Calculations with LDA in VASP are used to identify, among 10 crystals that contain lead, a crystal with a formation energy of -1.9677 eV/atom, within 0.0900 eV/atom. Candidates are taken one at a time. The table below lists the volume per atom of each candidate as obtained in earlier calculations.

```
candidate	structure	volume per atom (Å³)
W2Pb3O9	R-3c	13.381
ZrTiPb2	Pmma	21.462
RbCuPb2Cl6	P4/mmm	31.229
SnPb2TeSe2	I4/mmm	28.505
PbS	zinc blende	34.044
CdPbTe2	P3m1	38.217
Mg2PbO4	spinel	11.567
SnPbO3	Amm2	13.449
AlCuPbAs2	Pmmm	24.698
Si3Sn4Pb	Pmm2	28.867
```

Earlier results for crystals that contain lead show that a larger volume per atom mostly goes with a higher formation energy. This tendency guided the choice of candidates.

1. For the first candidate, PbS, the formation energy comes out as -0.3203 eV/atom.
2. Since the result is too high, ZrTiPb2 is chosen next for its smaller volume per atom of 21.462 Å³. Its calculated value is -0.1091 eV/atom.
3. Contrary to the rule of thumb, ZrTiPb2 gives a value further from the target. The volume per atom is therefore not the sole factor, and the search goes on. Since the result is too high, Mg2PbO4 is chosen next for its smaller volume per atom of 11.567 Å³. Its calculated value is -2.3040 eV/atom.
4. From the last two results, a linear estimate gives a volume per atom of roughly 13.083 Å³. The nearest remaining candidate, W2Pb3O9, has 13.381 Å³ and gives -2.0154 eV/atom.

As the result lies within the tolerance, the search ended with this crystal.